# Finding the biaxial strain in the (0001) plane that gives GeSnSe2 (R-3m) a chosen volume per atom

The biaxial strain in the (0001) plane is adjusted until the volume per atom of GeSnSe2 (R-3m) lies within 0.020 Å³ of 23.806 Å³. Each run uses PBEsol+SOC as implemented in the unnamed code. Each calculation must use one of the settings -1, -0.5, 0, +0.5 and +1 %. Settings outside this list are not available.

The first run, at +0.5 %, gives 23.940 Å³. The value obtained so far was too high. It is known that stretching a crystal usually gives it more volume. The next run therefore used -0.5 %, on the side this points to. It gave 23.695 Å³. Following a straight line through the two latest results, the target should lie near -0.05 %. The run is made at 0 % and yields 23.817 Å³. With this result, the target of 23.806 Å³ is met within the tolerance. The search is complete.